# Selecting among crystals that contain hydrogen by minimum direct gap

Among 10 crystals that contain hydrogen, we look for one with a minimum direct gap of 3.187 eV, to within 0.200 eV. Candidates are calculated one after another with PBE in SIESTA. The geometries are those obtained by relaxing each crystal with PBEsol. Each candidate comes with its mean atomic mass, which is already known:

\begin{tabular}{lrr}
\hline
candidate & structure & mean atomic mass (u) \\
\hline
AlHO2 & Pa-3 & 15.00 \\
K2PtH4 & I4/mmm & 39.62 \\
RbScH8N4 & P4/n & 13.89 \\
RbAlH8N4 & P4/n & 12.61 \\
MgZnHF3 & Cmcm & 24.61 \\
Rb2MgZnH6 & Fm-3m & 26.67 \\
MgZnTl2H6 & Fm-3m & 50.45 \\
NaLiB2H8 & Amm2 & 4.97 \\
K2MgZnH6 & Fm-3m & 17.39 \\
AlH3 & Pnnm & 7.50 \\
\hline
\end{tabular}

Earlier results hold a useful trend for crystals that contain hydrogen. Their minimum direct gaps mostly fall as their mean atomic masses rise, so a higher mean atomic mass points to a smaller minimum direct gap, and this guides the choice. We start with MgZnTl2H6 and obtain 0.995 eV. Too low, so we move to a lower mean atomic mass. For K2PtH4, with 39.62 u, the result is 2.725 eV. Below the target: the next choice is Rb2MgZnH6, with a lower mean atomic mass of 26.67 u, giving 0.895 eV. For Rb2MgZnH6, the result lies further from the target than before. This shows that the mean atomic mass does not determine everything. To raise the value, a candidate with a lower mean atomic mass is taken: RbAlH8N4, at 12.61 u. The result is 3.398 eV. A straight line through the last two results puts the target at a mean atomic mass of about 13.80 u. Of the remaining candidates, RbScH8N4 comes nearest, at 13.89 u, and gives 3.201 eV. Its value matches the target of 3.187 eV within the tolerance, so this is the crystal we were looking for.